For MgZnO2 (P3m1), the biaxial strain in the (0001) plane is varied until the calculated volume per atom equals 11.849 Å³ within 0.020 Å³. All runs use PBEsol in VASP 6.6.1. Only the following settings can be evaluated: -2, -1, 0, +1 and +2 %.

At -1 %, the initial run gives 11.750 Å³.

With the result too low, the next setting is chosen on the side indicated by physics: stretching a crystal usually gives it more volume. The run at +1 % returns 11.947 Å³.

The linear estimate based on the last two runs is approximately 0.0 %. The closest setting that can be used is 0 %, and it yields 11.854 Å³.

This is within the tolerance of the target, and the search ends.